Calculations with MS0 in VASP are run on one candidate at a time to find which of 13 crystals that contain hafnium has a band gap of 4.988 eV, within 0.200 eV.

The following table lists the candidates together with their formation energy, which earlier calculations had already provided.

| candidate | structure | formation energy (eV/atom) |
|---|---|---|
| ZrHfN2O | I4mm | −2.346 |
| HfCo2Si2 | I4/mmm | −0.658 |
| HfTiGe | P4/nmm | −0.459 |
| Mg2HfTiO6 | R3 | −3.295 |
| Hf3TiSe8 | P1 | −1.176 |
| ZrHf3O8 | I-42m | −3.701 |
| HfIrAs | half-Heusler | −0.960 |
| MgHfO3 | R-3 | −3.383 |
| ZrHfO4 | I4_1/a | −3.695 |
| HfRu2Si2 | I4/mmm | −0.657 |
| Hf2N2O | I4/mmm | −2.373 |
| HfTiSe4 | P2_1 | −1.117 |
| Hf4CN3 | Cmmm | −1.620 |

For crystals that contain hafnium, earlier results show that the formation energy and the band gap mostly move in opposite directions, with a higher formation energy usually meaning a smaller band gap. This pattern guided which candidates were tried.

A first calculation, for ZrHfN2O, returns 2.140 eV. That result is too low, so the next candidate is a crystal with a lower formation energy: ZrHf3O8, whose formation energy is −3.701 eV/atom. It gives 4.999 eV. With this the search ended, since this crystal meets the target of 4.988 eV, after two runs in total.